Using PBE in VASP, we search for the strain along [110] under uniaxial stress at which the mean nearest-neighbour distance of WSiGe (I4mm) equals 2.636 Å within 0.002 Å. You can only run the calculation at the following settings: -3.6, -2.4, -1.2 and 0 %.

At -2.4 %, the first calculation gives 2.622 Å.

So far the value is too low. Since stretching a crystal usually moves its atoms apart, the next run uses -1.2 %, which gives 2.637 Å.

We are within the tolerance now, so the search stops here after two runs.